Question: at which share of Ge replaced by Hf does the lattice parameter a of Ge3SnO8 (P2) reach 4.496 Å, within 0.020 Å? Calculations with PBEsol in CP2K 2026.2 answer it. Only the following settings are available: 0, 33.3, 66.7 and 100 %.

The first run is at 33.3 %. It gives 4.600 Å. Too high. A single run cannot tell which way to go. The next run is at 100 %: 4.877 Å. A straight line through the last two runs reaches the target at about 8 %. The nearest available setting is 0 %. It gives 4.487 Å. The result is close enough to the target 4.496 Å. No further run is needed.